## The lattice parameter a of Cd4Te3Se (R3m) as a function of pressure

At what pressure would the lattice parameter a of Cd4Te3Se (R3m) reach 4.37 Å, within 0.01 Å? Calculations with PET-OMat-S+D3(BJ) in UPET 0.3.1 were used to find out. Only a fixed set of settings was available for the simulations: 0, 2, 4 and 6 GPa.

The first run, at 0 GPa, gave 4.54 Å.
With the current value too high, the search drew on a basic fact: pressure usually shortens the lattice parameters. Following it, the next run was made at 4 GPa and gave 4.42 Å.
A straight line through the last two runs reached the target at about 5.7 GPa. The nearest available setting was 6 GPa, which gave 4.38 Å.
This result fell within the tolerance, so no further runs were needed. In all, the search took three runs.